**Locating the shear strain between [110] and [001] at which FeNiPt2 (P4/mmm) reaches a set mean nearest-neighbour distance**

The aim is to find the shear strain between [110] and [001] at which FeNiPt2 (P4/mmm) has a mean nearest-neighbour distance of 2.5781 Å, to within 0.0040 Å. Calculations use PBEsol in the unnamed plane-wave code. Calculations can be done at 0, +2.25, +4.5 and +6.75 % only, which sets the resolution of the answer.

Starting from 0 %, the calculation returns 2.6318 Å.
Run one was made at the edge of the available settings. Its value was too high, which leaves settings on one side only. Setting +4.5 % comes next and gives 2.5901 Å.
From the last two runs, a linear estimate gives +5.8 %. At +6.75 %, the closest available setting, the result is 2.5694 Å.
Neither +4.5 % nor +6.75 % meets the tolerance, although the target of 2.5781 Å lies between their results and the two settings are neighbours. The closest result is 2.5694 Å, from +6.75 %. Drawing a straight line between both results gives about +5.8 % for the target.